This search looked among 9 films with (110) faces for one with a band gap of 1.61 eV, within 0.20 eV. Candidates were calculated one after another using r2SCAN+rVV10 in the unnamed plane-wave code.

Values of the mean nearest-neighbour distance were available from earlier calculations for all candidates. They are collected in the table below.

| candidate | crystal structure | film | mean nearest-neighbour distance (Å) |
|---|---|---|---|
| SrGeF6(110) | Fm-3m | 8.9 Å | 1.8650 |
| Mn2As2O7(110) | C2/m | 10.4 Å | 1.7580 |
| NiCu2(110) | fluorite | 9.4 Å | 2.3168 |
| PbSe(110) | rock salt | 6.6 Å | 2.9989 |
| PbS(110) | rock salt | 10.4 Å | 2.8496 |
| BeNi(110) | CsCl type | 9.1 Å | 2.2146 |
| MgSc(110) | CsCl type | 10.1 Å | 3.0972 |
| Si2N2O(110) | Cmc2_1 | 9.4 Å | 1.6455 |
| ScN(110) | zinc blende | 8.6 Å | 2.0508 |

In earlier results for films with (110) faces, those with a larger mean nearest-neighbour distance mostly had a smaller band gap, and this trend guided the search. The first calculation, for Si2N2O(110), gave a band gap of 4.21 eV. This was too high, so a crystal with a larger mean nearest-neighbour distance came next: NiCu2(110), with a mean nearest-neighbour distance of 2.3168 Å. It gave 0.00 eV. A linear estimate from the last two results placed the target near a mean nearest-neighbour distance of 2.0601 Å. The closest remaining candidate was ScN(110), at 2.0508 Å, which gave 1.70 eV. With this, the crystal matching 1.61 eV had been found, after three runs.